The aim here is to find the share of Si replaced by Ge that gives SiC (zinc blende) a volume per atom of 11.2 Å³, within 0.1 Å³. I ran the calculations with r2SCAN in VASP. The settings are limited to 0, 25, 50, 75 and 100 %, so any run has to use one of them.

The first run, at 100 %, gave 12.1 Å³.

Starting from the extreme setting gave a result above the target, so there was only one direction left to go. I moved to 50 %, and the result was 11.2 Å³. Since this lies within the tolerance, no further runs were needed. The search took two runs in total.